Here we search among 13 crystals of space group I4/m for one with a minimum direct gap of 2.997 eV, within 0.100 eV. Each candidate is calculated in turn with r2SCAN in the unnamed plane-wave code.

Before starting, we gather the formation energies of the candidates from earlier calculations, as shown in the table below.

| candidate | formation energy (eV/atom) |
|---|---|
| Ba2AgSbO6 | -1.9038 |
| Ba2SnPbO6 | -2.1831 |
| Sr2TiSnO6 | -2.9637 |
| Sr2GaSbO6 | -2.4722 |
| Al2TeSe4 | -0.7262 |
| CdPb4Te5 | -0.4793 |
| MgCd2WO6 | -2.0186 |
| Sr2TaGaO6 | -3.0522 |
| Sr2MgWO6 | -3.0205 |
| Ba4PbO5 | -2.4314 |
| TaPb2BiO6 | -1.8531 |
| Ca2ZnWO6 | -2.6655 |
| Ca2ZrSnO6 | -2.9926 |

Earlier results for crystals of space group I4/m show that those with a higher formation energy mostly have a smaller minimum direct gap, and we use this to guide the choice.

For the first candidate, CdPb4Te5, the calculation gives 1.373 eV. Too low, so we move to a lower formation energy and try TaPb2BiO6 (-1.8531 eV/atom). Its result is 2.205 eV. To bring the result up, we choose Ba4PbO5, whose formation energy is lower at -2.4314 eV/atom. The calculation gives 2.933 eV. This is the crystal we were looking for, and the search ends here.